### Share of Te replaced by S required for a target lattice parameter c of Cd3HgTe4 (Cm)

At which share of Te replaced by S does the lattice parameter c of Cd3HgTe4 (Cm) reach 7.91 Å, within 0.04 Å? Calculations with PBEsol in VASP answer this. Calculations are available only at 0, 25, 50, 75 and 100 %.

The first run, at 75 %, gives 7.32 Å. This is too low, and one run does not show which way to go, so a second run follows at 100 %. It gives 7.16 Å. The last step moved away from the target, so 50 %, on the other side, comes next: 7.52 Å. The last step went the right way but not far enough, so the next run is at 25 %, further on. It gives 7.74 Å. A linear estimate from the last two runs puts the target near 6 %. The closest setting available is 0 %, which gives 7.94 Å. The target 7.91 Å is met within the tolerance, which ends the search after five runs.